Candidates come from a set of 13 crystals that contain molybdenum, and r2SCAN calculations in VASP give the formation energy of each in turn until one reaches −2.1586 eV/atom, within 0.0800 eV/atom.

Earlier calculations provide the following values of the mean nearest-neighbour distance for the candidates.

| candidate | structure | mean nearest-neighbour distance (Å) |
|---|---|---|
| HfW2Mo3C6 | P3m1 | 2.20 |
| WMoO6 | P4/mmm | 1.90 |
| WMoSi2Ge2 | P4mm | 2.62 |
| TaWMo2N4 | Pmm2 | 2.17 |
| IrRu5WMo | Amm2 | 2.68 |
| WMoN2 | P-6 | 2.03 |
| ZrMoCN | P3m1 | 2.23 |
| TaW2Mo | Pmmm | 2.76 |
| PtMo3 | Cu3Au type | 2.79 |
| TaW2MoN4 | Amm2 | 2.18 |
| TiMo3 | Fm-3m | 2.73 |
| NbMoN2 | P6_3/mmc | 2.18 |
| MgCuMo2O8 | P2 | 1.85 |

For crystals that contain molybdenum, earlier results indicate that the mean nearest-neighbour distance and the formation energy mostly rise together. The search therefore picks candidates by their mean nearest-neighbour distance. A calculation on WMoN2 opens the search and returns −0.2103 eV/atom. Too high, so we turn to MgCuMo2O8, whose mean nearest-neighbour distance of 1.85 Å is smaller. It gives −2.1012 eV/atom. This crystal matches the target of −2.1586 eV/atom, so no further candidate is needed.